The target is a minimum optical phonon frequency of 55.7 cm⁻¹, within 3.0 cm⁻¹. The candidates are 10 crystals that contain zinc. One candidate at a time is calculated with CHGNet 0.3.0+D3(BJ) in the chgnet package.

The mean nearest-neighbour distance of every candidate is known from earlier calculations. It is listed below.

| candidate | structure | mean nearest-neighbour distance (Å) |
|---|---|---|
| ZnHgSeS | P3m1 | 2.42 |
| ZnTe | P6_3mc | 2.64 |
| ZnCdSe2 | P3m1 | 2.50 |
| ZnS | wurtzite | 2.33 |
| Zn2SeS | P3m1 | 2.37 |
| CdZnS2 | P3m1 | 2.37 |
| ZnCdTe2 | P3m1 | 2.69 |
| MgZnSeS | P3m1 | 2.38 |
| ZnCdSeS | P3m1 | 2.41 |
| Zn2SeS | P-4m2 | 2.36 |

For crystals that contain zinc, the mean nearest-neighbour distance and the minimum optical phonon frequency tend to move in opposite directions. A larger mean nearest-neighbour distance usually means a lower minimum optical phonon frequency. The search uses this pattern. The search starts with ZnS. The result is 85.3 cm⁻¹. This is above the target. The next candidate should have a larger mean nearest-neighbour distance. The choice is ZnCdSe2 (2.50 Å), which gives 32.6 cm⁻¹. If the last two results are joined by a straight line, the target corresponds to a mean nearest-neighbour distance of roughly 2.43 Å. Among those not yet calculated, ZnHgSeS (2.42 Å) is nearest, and the result is 32.0 cm⁻¹. The calculation for ZnHgSeS did not bring the target closer. Clearly the mean nearest-neighbour distance does not decide alone. The search continues. A result that is too low calls for a smaller mean nearest-neighbour distance. The candidate Zn2SeS (P-4m2) has 2.36 Å. It yields 87.7 cm⁻¹. The linear estimate from the last two results is a mean nearest-neighbour distance of roughly 2.39 Å. MgZnSeS, with 2.38 Å, is the closest of those left, and its result is 54.4 cm⁻¹. With this result the search is complete after five runs. This crystal is the answer.